Which of the crystals that contain indium has the wanted effective electron mass

The question is which of 12 crystals that contain indium has an effective electron mass of 0.322 mₑ, within 0.010 mₑ. I calculated the effective electron mass with SCAN in VASP, one candidate at a time. The crystal structures were relaxed beforehand with a different method, PBEsol. These are the band gap values from earlier calculations, one per candidate:

```
candidate   structure  band gap (eV)
AlGa2InO6       P-3m1           2.73
Ga2InN3          P3m1           0.72
Sc3InN4        I4/mmm           0.95
Sc5InN6          C2/m           1.11
ScInN2            R3m           1.62
ScGaInN3         Imm2           1.43
AlGa3In2N6         Cm           1.26
InAlSb2        Pmn2_1           0.63
AlInO3            R3c           3.03
AlGaInAs3        Pmm2           0.72
MgAlInO4          R3m           3.20
ScInN2           R-3m           1.44
```

For crystals that contain indium, earlier results suggest that those with a larger band gap mostly have a larger effective electron mass too. That helps narrow down which candidate to try.

Starting with AlInO3, the calculated effective electron mass is 0.309 mₑ.

That's below the target. Next is MgAlInO4, whose band gap is larger at 3.20 eV, and it gives 0.322 mₑ.

This one meets the target of 0.322 mₑ, so the search ends here after two runs.